The task is to find, among 13 crystals that contain calcium, a crystal with a c-axis product of resistivity and mean free path of 73.24 ×10⁻¹⁶ Ω m² to within 3.00 ×10⁻¹⁶ Ω m². Each candidate is calculated in turn with PBEsol in VASP. The candidates and their volumes per atom, known from earlier calculations, are listed below.

```
candidate,volume per atom (Å³)
CaPt5 (P6/mmm),17.81
CaAl2Si2 (P-3m1),20.64
CaGe2Sn2 (P-3m1),25.42
CaAl2Ga2 (P-3m1),21.92
CaFe2As2 (I4/mmm),15.80
CaCo2As2 (I4/mmm),15.77
CaAl2Ge2 (P-3m1),21.15
CaFe2P2 (I4/mmm),13.87
CaAu2Si2 (I4/mmm),18.52
CaAl2Pb2 (P-3m1),26.79
CaNi2Ge2 (I4/mmm),16.10
CaPd2Si2 (I4/mmm),17.07
CaPd2P2 (I4/mmm),16.30
```

Earlier results for crystals that contain calcium show that those with a larger volume per atom mostly have a larger c-axis product of resistivity and mean free path, and this guided the choice of candidates.

The first candidate is CaNi2Ge2, whose c-axis product of resistivity and mean free path comes out as 11.09 ×10⁻¹⁶ Ω m². The value falls short of the target, so the next candidate has a larger volume per atom. This is CaGe2Sn2, with 25.42 Å³, and it gives 35.52 ×10⁻¹⁶ Ω m². Since the result lies below the target, we turn to a crystal with a larger volume per atom, namely CaAl2Pb2 (26.79 Å³), which yields 72.45 ×10⁻¹⁶ Ω m². The search thus ends with this crystal as the one that was sought.